### Tuning the elastic constant C13 of Al2O3 (R-3c) through the pressure

Using UPET with PET-OMAD-S, runs at several settings were made to find the pressure at which the elastic constant C13 of Al2O3 (R-3c) is 124.5 GPa, within 1.0 GPa. Only the settings 0, 1.5, 3, 4.5 and 6 GPa were available for the runs.

I started with a run at 0 GPa, which gives 119.5 GPa. A value below the target was obtained in the first run, which used a setting at one end of the range. The search is therefore continued on the one remaining side, with 3 GPa. The result is 130.3 GPa. A straight line through the last two runs reaches the target at about 1.4 GPa, so the next run was made at the nearest available setting, 1.5 GPa, which gives 124.9 GPa. This is close enough to the target of 124.5 GPa, so the search ended after three runs.